**TiCoSb (half-Heusler): finding the biaxial strain in the (001) plane that gives the wanted minimum direct gap**

The question here is which biaxial strain in the (001) plane gives TiCoSb (half-Heusler) a minimum direct gap of 2.13 eV, within 0.01 eV. I calculated it with G0W0@PBE in VASP. Before these calculations, the structures had been relaxed with PBEsol. The only settings available for runs are -1.2, 0, +1.2 and +2.4 %.

First run: 0 %, result 2.08 eV.

The value is below the target. To see which direction raises it, I ran +1.2 % next and got 2.02 eV.

From a linear estimate over the last two runs, the target should be near -1.0 %. The nearest setting I can use is -1.2 %: 2.13 eV.

That is within the tolerance, so the search ends here.